You want to know which of 8 crystals that contain aluminium comes to a minimum direct gap of 4.68 eV, give or take 0.10 eV. I work through them one at a time with PBE in GPAW. The geometries are those relaxed with PBEsol, a separate step with another method.

The table below lists the mean atomic mass of each candidate, which is already known.

```
candidate,mean atomic mass (u)
Al2O3 (C2/c),20.39
ScAl2InN4 (P3m1),33.72
AlAs (zinc blende),50.95
Al2O3 (R-3),20.39
LiNbAlBiO6 (Pm),43.18
AlGaInSb3 (Cm),96.13
AlGa3P4 (Cm),45.01
InAlN2 (P4/mmm),42.45
```

I let earlier results for crystals that contain aluminium guide the choice. In those, the minimum direct gap is mostly smaller where the mean atomic mass is higher. I start with InAlN2, which gives 2.33 eV. Too low, so I move to a lower mean atomic mass. Al2O3 (C2/c) has 20.39 u and comes out at 4.73 eV. It falls within the tolerance, so this crystal is the one, found after two runs.